Which of 11 crystals that contain mercury has a band gap of 0.323 eV, within 0.030 eV? The band gap is calculated for one candidate at a time, with PBE in GPAW. Relaxation of the structures was done earlier, with PBEsol.

The mean atomic mass is known for all candidates. It is listed below.

\begin{tabular}{lrr}
\hline
candidate & structure & mean atomic mass (u) \\
\hline
ZnHgSeS & R3m & 94.25 \\
HgCdTe2 & R-3m & 142.05 \\
Mg3CdHgSe4S & Pm & 73.39 \\
CuHg3S4 & Pmm2 & 99.19 \\
GaHg3 & I4/mmm & 167.87 \\
Zn3HgSe4 & Pm & 89.08 \\
MgZnHg3Te5 & Cm & 132.95 \\
Zn2CdHgS4 & P3m1 & 71.50 \\
Cd3HgSe3S & R3m & 100.85 \\
MgCdHgS3 & P3m1 & 72.25 \\
Hg2SnS3 & Immm & 102.68 \\
\hline
\end{tabular}

Earlier results for crystals that contain mercury show a trend. Those with a higher mean atomic mass mostly have a smaller band gap. We use this to guide the choice.

The first candidate is Zn3HgSe4. Its band gap comes out at 0.575 eV.

Too high. A crystal with a higher mean atomic mass is next. Hg2SnS3 has 102.68 u and gives 0.000 eV.

Joining the last two results by a straight line points to a mean atomic mass near 95.04 u. ZnHgSeS is nearest among those left, with 94.25 u, and gives 0.344 eV.

This crystal meets the target. The search took three runs.